**Target ionisation energy: a search among films that contain sulfur**

This workflow searches 14 films that contain sulfur for an ionisation energy of 4.7 eV, accepting results within 0.1 eV. Each candidate is calculated in turn with r2SCAN in VASP. The mean nearest-neighbour distance of each candidate is known from earlier calculations and is listed below.

| candidate | crystal structure | film | mean nearest-neighbour distance (Å) |
|---|---|---|---|
| MgPb3S4(10-10) | R-3m | 5.8 Å | 2.5854 |
| Cd5Se2S3(100) | I-4m2 | 8.4 Å | 2.5284 |
| Ga4CdAs4S(11-20) | R3m | 4.0 Å | 2.3694 |
| ZnIn4P4S(11-20) | R3m | 6.2 Å | 2.4545 |
| MgPbS2(010) | Pmmn | 17.1 Å | 2.6160 |
| SnS2(110) | I-42d | 7.8 Å | 2.3385 |
| MgCdS2(11-20) | R3m | 8.1 Å | 2.4184 |
| MgS(10-10) | wurtzite | 7.0 Å | 2.3599 |
| CdPbSeS(11-20) | P3m1 | 4.1 Å | 2.6999 |
| ZnS(11-20) | R3m | 3.8 Å | 2.2416 |
| BiS2(001) | C2/m | 13.2 Å | 2.4011 |
| Zn3Se2S(100) | Cmc2_1 | 17.6 Å | 2.3616 |
| Ag2S(010) | Cmcm | 13.9 Å | 2.4220 |
| CdHgS2(100) | Pmn2_1 | 8.5 Å | 2.4920 |

In earlier results for films that contain sulfur, crystals whose mean nearest-neighbour distance is larger mostly have an ionisation energy that is lower. This trend steers the search. The first candidate is Cd5Se2S3(100), with a calculated ionisation energy of 6.1 eV. As the value exceeds the target, a crystal with a larger mean nearest-neighbour distance is chosen next. This is MgPbS2(010), at 2.6160 Å, and the result is 4.7 eV. This crystal meets the target of 4.7 eV, which concludes the search after two runs.